For Ga6AsP5 (Pmm2), I searched for the biaxial strain in the (100) plane that gives a density of 4.16 g/cm³ within 0.01 g/cm³, using MACE-MPA-0 in MACE. Only -0.8, 0, +0.8 and +1.6 % can be run, and nothing in between.

First run, at 0 %: 4.21 g/cm³.

Current result: too high. Stretching a crystal usually lowers its density, so the correction points one way, and +0.8 % is the next run. It gives 4.16 g/cm³. This meets the target within the tolerance. Total: two runs.